Screening crystals that contain chromium by formation energy

I look for a formation energy of -0.53 eV/atom, within 0.08 eV/atom, among 11 crystals that contain chromium. The calculations are done with PBEsol in Quantum ESPRESSO 7.5, one crystal at a time. Earlier calculations give me the volume per atom for each candidate, as follows.

\begin{tabular}{lrr}
\hline
candidate & structure & volume per atom (Å³) \\
\hline
HfCrN2 & P3m1 & 12.305 \\
HfTiCrN3 & I4mm & 9.939 \\
CrSi2 & P6\_222 & 11.585 \\
TaNbCr2O8 & Imm2 & 10.713 \\
Li2CrCoO4 & C2/m & 8.205 \\
MgCrO4 & Cmcm & 12.104 \\
VCrN2 & Pmm2 & 8.056 \\
TiCrO4 & Cmmm & 9.878 \\
La2NbCrGe6 & P-3m1 & 19.127 \\
CrFeAs2 & Pmc2\_1 & 13.508 \\
HfCrN2 & Pmm2 & 9.755 \\
\hline
\end{tabular}

Within crystals that contain chromium, earlier results point to a trend: the volume per atom and the formation energy mostly increase together. I choose the next candidate with this in mind.

Starting with TiCrO4, I get -2.52 eV/atom.

The value falls short, so I look for a larger volume per atom and pick La2NbCrGe6, at 19.127 Å³. Its result is -0.58 eV/atom.

That is within the tolerance, so this is the crystal I was looking for.